Aim: find the biaxial strain in the (0001) plane at which MgZn7S8 (P3m1) has a band gap of 1.996 eV, within 0.010 eV. Method: PBE, run in CP2K 2026.2. The available settings are 0, +1, +2 and +3 %, and no others.

The search begins at +1 %, which gives 2.104 eV. That is too high, and one run does not show which way to go. A second run at +3 % gives 1.903 eV. The last two runs, joined by a straight line, point to about +2.1 %. The run is made at +2 %, the nearest setting, and gives 2.002 eV. This lies close enough to the target of 1.996 eV, and the search stops after three runs.